Among 11 crystals that contain caesium, one with a volume per atom of 33.382 Å³ (tolerance 0.900 Å³) is sought. Each candidate is calculated in turn with PBEsol in VASP.

Candidates with their known mean atomic mass:

| candidate | structure | mean atomic mass (u) |
|---|---|---|
| Cs2Mg2I3Cl3 | Pm | 80.1 |
| Cs2LiAlH6 | Fm-3m | 30.6 |
| CsTiBr3 | P6_3/mmc | 84.1 |
| Cs6CuAuO2 | P-6m2 | 109.0 |
| Cs2SnI5Br | I4mm | 122.1 |
| CsAlSe2 | Fd-3m | 79.5 |
| CsLiS | P6_3/mmc | 57.3 |
| Cs2SnBr4Cl2 | I4/mmm | 86.1 |
| Cs2VPbCl6 | Fm-3m | 73.7 |
| CsRbNaScF6 | F-43m | 40.0 |
| Cs2AlInBr4Cl2 | I4/mmm | 79.8 |

The choice is guided by earlier results for crystals that contain caesium: a higher mean atomic mass mostly means a larger volume per atom.

Cs2SnI5Br comes first and yields 41.928 Å³. The result is too high. CsTiBr3, with the lower mean atomic mass of 84.1 u, follows and gives 29.902 Å³. A linear estimate places the target near a mean atomic mass of 95.1 u. Of the remaining candidates, Cs2SnBr4Cl2 (86.1 u) is closest and yields 33.818 Å³. This crystal is therefore the answer, found after three runs.